The aim is to find the pressure at which BeAl (WC type) has a volume per atom of 12.099 Å³ (within 0.040 Å³), using LDA calculations carried out with GPAW 26.7.0. At 0, 2, 4, 6 and 8 GPa, and at no other setting, runs could be performed.

At 0 GPa, the initial value is 12.365 Å³. Given that pressure lowers the volume per atom, and that the value so far is too high, the next setting is 2 GPa. It gives 12.127 Å³. This lies within the tolerance, so the search ends here.